**Finding the biaxial strain in the (0001) plane at which GaIn6P7 (R3m) reaches a target density**

The task is to bring the density of GaIn6P7 (R3m) to 4.563 g/cm³, within 0.008 g/cm³, by changing the biaxial strain in the (0001) plane. Each run is a PET-OMat-S calculation in UPET 0.3.1. We can only run the calculation at -2.4, -1.6, -0.8 and 0 %. No other settings are available.

Our first calculation is at 0 %. It yields 4.510 g/cm³. The last run gives a value that is too low. The next setting follows from the fact that stretching a crystal usually lowers its density. It is -1.6 %, and it gives 4.619 g/cm³. A linear estimate puts the target at about -0.78 %. We choose the nearest setting, -0.8 %. The run gives 4.564 g/cm³. That is within the tolerance, so the search stops here.